The task is to find the strain along [0001] under uniaxial stress that gives Ti3GeO8 (P312) a band gap of 4.100 eV. The result may differ from the target by 0.004 eV. Each run uses r2SCAN in the unnamed code. Runs can be carried out at -4.5, -3, -1.5 and 0 % and at no other settings.

A first calculation at 0 % yields 4.034 eV. The first run was made at a setting at one end of the range, and its value was too low, so only settings on one side remain. The next run therefore uses -1.5 %, which gives 4.066 eV. Drawing a straight line through the last two results gives about -3.1 % for the target. The nearest setting available is -3 %. It yields 4.100 eV. The result falls inside the tolerance. The search is complete.